# The pressure at which NaSbF6 (Fm-3m) reaches a target density

Runs with r2SCAN in GPAW 26.7.0 are used to find the pressure at which NaSbF6 (Fm-3m) has a density of 3.31 g/cm³, to within 0.03 g/cm³. Calculations are available only at the following settings: 0, 2.5, 5 and 10 GPa.

A first calculation at 10 GPa gives 3.63 g/cm³. Because pressure raises the density, a value that is too high points the search towards 2.5 GPa, where the result is 3.22 g/cm³.

Drawing a straight line through the last two results gives about 4.1 GPa for the target. The run is made at 5 GPa, the nearest available setting, and yields 3.38 g/cm³. No setting meets the tolerance. The neighbouring settings 2.5 GPa and 5 GPa give results on either side of the target of 3.31 g/cm³, but neither is close enough. The nearer is 5 GPa, at 3.38 g/cm³, and linear interpolation between the two places the target at about 3.9 GPa.

The following table gives each of these runs in turn, in the order in which they were carried out.

| pressure (GPa) | density (g/cm³) |
|---|---|
| 10 | 3.63 |
| 2.5 | 3.22 |
| 5 | 3.38 |